Reaching a target mean nearest-neighbour distance in ZnGeN2 (R3m) by varying the biaxial strain in the (0001) plane

At which biaxial strain in the (0001) plane does the mean nearest-neighbour distance of ZnGeN2 (R3m) come to 1.884 Å, within 0.001 Å? This is determined here by calculations with PET-OMAD-S, carried out in UPET. Only the settings -1.6, -0.8, 0, +0.8 and +1.6 % were available for the runs.

We start at 0 %, where the calculation yields 1.873 Å. At this point the result is too low. It is known that stretching a crystal usually moves its atoms apart. This points the search toward +1.6 %, where the value is 1.884 Å. This is within the tolerance of the target, so the search ends here.